We searched for the biaxial strain in the (001) plane that brings the strain normal to the plane of Cu4Pd (P4_2/m) to −1.55 % within 0.40 %, using PBEsol in VASP 6.6.1. No setting other than -2.4, -1.2, +1.2 and +2.4 % can be run.

A first calculation at −2.4 % yields 3.52 %. So far the result is too high, and a crystal that is stretched in a plane usually gets thinner across it. The search therefore moves to +1.2 %, with −1.68 %. This lies close enough to the target of −1.55 %, and the search is complete after two runs.